Aim: find the biaxial strain in the (110) plane at which ZrW2 (cubic Laves) has a strain normal to the plane of −0.8 % (tolerance 0.1 %). Method: EAM, run in LAMMPS. Calculations are limited to the settings -1, -0.5, +0.5 and +1 %.

The first calculation, at −0.5 %, comes out at 0.4 %. The result is too high, and a crystal that is stretched in a plane usually gets thinner across it. Moved to +0.5 % accordingly, which gives −0.4 %. Drawing a straight line through the last two points puts the target near +1.00 %. The closest setting on offer is +1 %. Result: −0.8 %. That meets the target of −0.8 % within tolerance. No further runs needed.